This entry searches for the strain along [001] under uniaxial stress at which the minimum direct gap of BaSnO3 (cubic perovskite) is 2.918 eV, allowing 0.010 eV. B1WC calculations in VASP 6.6.1 supply the values. The calculations can be set up at -1, 0, +1 and +2 %, and at no other settings.

At 0 % the result is 2.987 eV.

This is above the target. To see how the value responds, I run at +1 % as well and get 2.914 eV.

This lies within the tolerance of the target, so the search ends here.